Target: a Debye temperature of 249 K within 20 K, among 10 crystals that contain carbon. Each candidate is calculated in turn with MACE-MPA-0+D3(BJ) in MACE.

Earlier calculations give the mean nearest-neighbour distance of each candidate:

| candidate | mean nearest-neighbour distance (Å) |
|---|---|
| KLaC2O6 (Cm) | 1.5498 |
| Si3SnC4 (P-43m) | 1.9352 |
| SnCO4 (I-4) | 1.5029 |
| Ba2C2S2IN2Cl (Pm) | 2.0385 |
| La4C4SO3 (Cm) | 2.0236 |
| GeC2O6 (C2) | 1.4271 |
| YAlCO (P6_3mc) | 1.9978 |
| SiCO4 (F-43m) | 1.4094 |
| GeSiC2 (P-4m2) | 1.9209 |
| TiSiC2 (P6_3mc) | 1.9144 |

For crystals that contain carbon, earlier results link a larger mean nearest-neighbour distance mostly to a lower Debye temperature. The choice of candidates follows this.

1. TiSiC2 first. Its Debye temperature comes out as 578 K.
2. The value is above the target, so the next candidate has a larger mean nearest-neighbour distance. This is Ba2C2S2IN2Cl (2.0385 Å), which gives 186 K.
3. Linear estimate: mean nearest-neighbour distance of about 2.0186 Å. Closest remaining candidate La4C4SO3 (2.0236 Å) gives 245 K.

This crystal is the one looked for, and the search ends here.